## Setting the thickness of a film with (10-10) faces so that ZrTi2 (P6/mmm) has the required density of states near the Fermi level

Task: determine the thickness of a film with (10-10) faces for which the density of states near the Fermi level of ZrTi2 (P6/mmm) equals 1.73 states/eV per atom to within 0.06 states/eV per atom, using PBEsol calculations in VASP 6.6.1. Restrict the search to 4, 8.1, 12.1 and 16.1 Å, since these are the only settings at which runs can be carried out.

Run 1 at 12.1 Å: 1.44 states/eV per atom. The result is too low. To find the direction a second run is needed: at 4 Å it gives 2.60 states/eV per atom. The target lies between the results at 4 Å and 12.1 Å, so we try 8.1 Å, in between. It gives 1.73 states/eV per atom. The result agrees with the target of 1.73 states/eV per atom within the tolerance, so no further runs are needed.